## Maximum gap near the Fermi level as a selection criterion for point defects in crystals that contain silicon

Among 11 point defects in crystals that contain silicon we look for a crystal whose maximum gap near the Fermi level is 0.710 eV to within 0.090 eV. Each candidate is calculated separately with r2SCAN, using VASP.

Earlier calculations have already determined the change in volume per atom of each candidate. These values are listed here.

```
candidate	crystal structure	defect	change in volume (%)
Si3Ge	P-3m1	Sn-doped, cell of 32 atoms	1.592
SiGe2	I-4m2	Sb-doped, cell of 30 atoms	1.874
SiO2	rutile	12.5% H	3.454
Si5SnC6	R3	P-doped, cell of 48 atoms	2.439
ZnSiAs2	I-42d	25% Ga	1.082
Si4Ge3	Cm	6.25% P	-0.473
SiGe	wurtzite	5.56% As	-0.006
Si2PbC3	P3m1	Ga-doped, cell of 36 atoms	0.902
Si5Sn	P3m1	As-doped, cell of 24 atoms	-2.554
Si3Ge3N8	R-3m	S-doped, cell of 28 atoms	5.129
SiC	wurtzite	P-doped, cell of 48 atoms	2.401
```

Among point defects in crystals that contain silicon, earlier results show a common trend: the larger the change in volume per atom, the larger the maximum gap near the Fermi level, in most cases. This trend directs the search.

We start with Ga-doped Si2PbC3, which gives 0.365 eV. This is too low, so a crystal with a larger change in volume per atom is taken next: Sb-doped SiGe2, with 1.874 %. It gives 0.741 eV. With a result this close to 0.710 eV, this crystal is the one looked for, and the search is complete.